Among 8 crystals of space group I-4, the aim is to find one whose minimum direct gap is 2.50 eV, within 0.06 eV. Each candidate is calculated in turn with PBEsol+D3(BJ) using GPAW. The crystal structures had been relaxed with r2SCAN before these calculations.

The table below gives the mean atomic mass of every candidate, which is known in advance.

```
candidate  mean atomic mass (u)
Mg4BeSe5                  50.11
Al4GaAs5                  55.23
Al4GaN5                   24.77
Al4GaSb5                  78.65
Ga2CdSe4                  81.11
Zn4BeSe5                  66.54
ZnAlGaS4                  41.48
Al4GaP5                   33.25
```

In earlier results for crystals of space group I-4, mean atomic mass and minimum direct gap have mostly moved in opposite directions, a higher mean atomic mass going with a smaller minimum direct gap. This helps decide which candidate to try. The search starts with ZnAlGaS4, whose minimum direct gap comes out as 2.81 eV. That is too high, so a crystal with a higher mean atomic mass comes next: Mg4BeSe5, whose mean atomic mass is 50.11 u. It gives 2.52 eV. With this result the target is met, and the search among the crystals is complete.